Band gap of Na2Se (antifluorite) as a function of thickness of a film with (110) faces

The thickness of a film with (110) faces at which the band gap of Na2Se (antifluorite) reaches 2.052 eV, within 0.010 eV, is sought by calculations with PBEsol in GPAW. Structural relaxation had been carried out separately, with r2SCAN, prior to these calculations. The available settings are limited to 4.8, 9.7, 14.5 and 19.3 Å.

The initial calculation is performed at 14.5 Å and yields 1.974 eV.
The value lies below the target. To establish the direction, a further run is made at 4.8 Å, which gives 2.163 eV.
The target is enclosed by the runs at 4.8 Å and 14.5 Å, so 9.7 Å is calculated next and gives 2.051 eV.
The target of 2.052 eV is thereby met within the tolerance. No further runs are needed.

The runs are summarized in the following table in order of execution.

```
thickness (Å)  band gap (eV)
14.5                   1.974
4.8                    2.163
9.7                    2.051
```